We want the strain along [010] under uniaxial stress that brings the uniaxial stress of CuAuSn8 (C222) to -0.807 GPa, with a tolerance of 0.070 GPa. To find it, we run calculations with vdW-DF-cx in SIESTA 5.4.2 at several settings. For this exercise, a calculation can be done at -1.6, -0.8, +0.8 and +1.6 %, but not in between or beyond these values.

As a starting point we take +1.6 %, which gives 0.561 GPa. With the result too high, we use a piece of physics: more stretching needs more tensile stress. That puts the next setting at +0.8 %, and the calculation gives 0.285 GPa.

Using a linear estimate through the last two points gives about -2.37 %. The nearest setting is -1.6 %, and there the value is -0.818 GPa. That is close enough to the target of -0.807 GPa, and we can stop.